# InP (zinc blende): finding the share of P replaced by As that gives the wanted lattice parameter a

At which share of P replaced by As does the lattice parameter a of InP (zinc blende) reach 5.957 Å, within 0.010 Å? I answered this with PBE calculations in Quantum ESPRESSO 7.5. The only settings available for runs are 0, 25, 50, 75 and 100 %.

I started at 100 %, which gives 6.189 Å. The next run uses 50 % and gives 6.073 Å. I chose it because the first run, made at the extreme setting, gave a result that was too high, so only settings on one side were left.

Still short of the target in the same direction. At 0 % the result is 5.953 Å. This lies within the tolerance, which ends the search after three runs.